For Ga2TeSe (single layer), we ask which share of Se replaced by S gives a lattice parameter a of 3.9032 Å, with a tolerance of 0.0040 Å, and answer it with r2SCAN runs in GPAW. Runs can be performed at 0, 33.3, 66.7 and 100 %, but not at any intermediate setting.

The first calculation, at 66.7 %, yields 3.8782 Å. Too low so far. To see which way to move, we add a run at 33.3 %, giving 3.9044 Å.

This is within the tolerance, so the search ends here after two runs. By interpolation, the setting for exactly 3.9032 Å is close to 34.8 %.